Search for a target substitution energy in a set of sodium-doped crystals that contain carbon

This brief records a search among 8 sodium-doped crystals that contain carbon for a substitution energy of 3.05 eV (tolerance 0.08 eV). Each candidate is calculated in turn with UPET 0.3.1 at the PET-OMat-S level.

Values of the distance to the site's neighbours, known from earlier calculations, are listed for all candidates below.

```
candidate,crystal structure,defect,mean distance to neighbours (Å)
HfMoCN,P3m1,"Na-doped, cell of 36 atoms",2.397
ZrHfCN,R3m,"Na-doped, cell of 28 atoms",2.415
TaC,rock salt,"Na-doped, cell of 54 atoms",2.314
Zr3HfC3N,R3m,"Na-doped, cell of 32 atoms",2.422
HfTi2CN2,P3m1,"Na-doped, cell of 24 atoms",2.319
HfTi3C3N,R3m,"Na-doped, cell of 32 atoms",2.326
HfC,rock salt,"Na-doped, cell of 32 atoms",2.439
HfNb2CN2,P-3m1,"Na-doped, cell of 24 atoms",2.319
```

Among sodium-doped crystals that contain carbon, a larger distance to the site's neighbours has in earlier results mostly gone together with a higher substitution energy. The search makes use of this tendency. Na-doped HfC is calculated first. Its substitution energy is 6.90 eV. The result is too high, so a crystal with a smaller distance to the site's neighbours is taken next: Na-doped TaC, with a distance to the site's neighbours of 2.314 Å. It gives 3.05 eV. Since the value is sufficiently close to the target of 3.05 eV, this is the crystal that was being looked for. The search required two runs.